### Which of the crystals that contain aluminium has the wanted formation energy

Which of 12 crystals that contain aluminium has a formation energy of -0.418 eV/atom, within 0.060 eV/atom? To find out, the formation energy is calculated with LDA in CP2K for one candidate at a time. As a starting point, earlier calculations supply the volume per atom of each candidate, summarised below.

```
candidate     structure  volume per atom (Å³)
Al2In2As3N          R3m                  21.6
Al3Ga2In3As8         Pm                  24.1
AlGaO3              R3c                   8.9
Y2Sc2AlInN6        P2/m                  11.8
Al5GaPN5           P3m1                  11.5
Al2Ga2PN3            Pm                  12.7
Al3BAs2P2          Pmm2                  18.7
Al8CoNi3         P4/mmm                  14.3
AlInP2            P-4m2                  22.3
AlGaBAs3             Cm                  19.7
ScAlP2             P3m1                  22.4
AlGaIn2As4         Amm2                  24.8
```

To guide the choice, we rely on earlier results for crystals that contain aluminium: in these, a larger volume per atom is mostly found together with a higher formation energy.

Starting with Al2In2As3N, we obtain a formation energy of -0.226 eV/atom. This is too high, so the next candidate should have a smaller volume per atom. We take AlGaBAs3, with a volume per atom of 19.7 Å³, and obtain -0.044 eV/atom. Here the rule of thumb fails, since AlGaBAs3 lies further from the target than before. Other factors besides the volume per atom play a part, and the search continues. Since the value is too high, we choose Al3BAs2P2, which has a smaller volume per atom of 18.7 Å³. The calculation yields -0.312 eV/atom. The result lies above the target, and we therefore turn to a crystal with a smaller volume per atom: Al8CoNi3, whose volume per atom is 14.3 Å³. It gives -0.415 eV/atom. This crystal therefore meets the target of -0.418 eV/atom within the tolerance, and the search ends after four runs.